The volume per atom of K2PtC2 (P-3m1) should come to 23.88 Å³ (tolerance 0.07 Å³). The biaxial strain in the (11-20) plane is varied, and each setting is calculated with PBEsol in VASP. Calculations are limited to 0, +1.5, +3 and +4.5 %.

At 0 % the result is 23.44 Å³. So far the value is too low. Known from physics: stretching a crystal usually gives it more volume. Next run uses +1.5 % and gives 23.89 Å³. This meets the target of 23.88 Å³. Search ends. Exactly 23.88 Å³ lies at about +1.47 % by interpolation between runs.